The task is to find the pressure at which BeAl (WC type) has a lattice parameter a of 2.672 Å, within 0.007 Å. Calculations with rev-vdW-DF2, run in VASP, provide the answer. The available runs cover 0, 4, 8, 12 and 16 GPa and nothing in between.

Starting from 0 GPa, the calculation gives 2.730 Å. It is known that pressure usually shortens the lattice parameters. With the current value too high, the search moves to 4 GPa and obtains 2.692 Å. That step went the right way but not far enough, so the next run goes further, to 8 GPa. It gives 2.659 Å. Between 4 GPa and 8 GPa, neighbours among the available settings, the results bracket the target of 2.672 Å without either landing inside the tolerance. 8 GPa comes closest, at 2.659 Å. Linear interpolation places the target at about 6.4 GPa.